Crystals of three elements screened for a target minimum direct gap

Which of the 15 crystals of three elements reaches a minimum direct gap of 3.50 eV, within 0.10 eV? The candidates are calculated in turn with r2SCAN+D4, using VASP. Before the present calculations, all structures were relaxed with r2SCAN+D3(BJ). For all candidates, the mean atomic mass is known in advance:

```
candidate	mean atomic mass (u)
AlB7As8 (Pmm2)	43.9
Bi4Te3O3 (R3m)	126.7
In4Se3S (C2/m)	91.0
AlIn7Te8 (Cm)	115.7
PHF2 (P2_12_12_1)	17.5
BiSBr (Pnma)	107.0
Au5HCl4 (I4/mmm)	112.8
BiSbTe3 (P2/m)	142.7
BiSeBr (Pnma)	122.6
In4SeS3 (P1)	79.3
In4Se3S (P3m1)	91.0
BiTeBr (Pnma)	138.8
LiHO (P4/nmm)	8.0
Al8Se7S (Pm)	50.0
Bi4Te3Se3 (R3m)	145.6
```

Earlier results for crystals of three elements show that those with a higher mean atomic mass mostly have a smaller minimum direct gap. This guides the choice of the next candidate.

The first candidate is In4Se3S (P3m1), and its minimum direct gap comes out as 0.94 eV.

Too low. We move to a lower mean atomic mass and take LiHO, whose mean atomic mass is 8.0 u. The result is 5.03 eV.

According to a straight line through the last two points, the target lies at a mean atomic mass of about 39.0 u. The remaining candidate closest to this is AlB7As8 (43.9 u), giving 0.73 eV.

The last two results indicate, by a linear estimate, a mean atomic mass of roughly 20.8 u. Among those left, PHF2 with 17.5 u is nearest, and its result is 3.43 eV.

Since this is within the tolerance, this crystal is the one that was looked for.